### Determination of the biaxial strain in the (001) plane at which WMo3N2 (Cm) attains a prescribed volume per atom

The biaxial strain in the (001) plane at which the volume per atom of WMo3N2 (Cm) reaches 11.336 Å³, within 0.030 Å³, is determined from calculations with PET-OMAD-S in UPET. Runs are possible at -4.5, -3, -1.5 and 0 % only, and no other settings were considered.

The search is started at −3 %, which yields 11.531 Å³. The last value was found to be too high. This points to the side of −4.5 %, because stretching a crystal usually gives it more volume, and a value of 11.353 Å³ was obtained with that setting. The target value, 11.336 Å³, is thus reached within the tolerance, and the search was stopped.